**Pressure and the volume per atom of Al3NiW (I4mm)**

The task is to find the pressure that brings the volume per atom of Al3NiW (I4mm) to 13.59 Å³. A deviation of up to 0.04 Å³ is accepted. We use PBE in Quantum ESPRESSO. The calculations can be done at 0, 2.5, 5, 7.5 and 10 GPa only.

At 0 GPa, the first run yields 14.22 Å³. The current result is too high. Because pressure lowers the volume per atom, the search turned to 2.5 GPa, which gave 13.98 Å³. The last two runs define a straight line. It meets the target near 6.6 GPa. The nearest setting we can use is 7.5 GPa, which gives 13.57 Å³. This matches the target within the tolerance, so the search ends after three runs.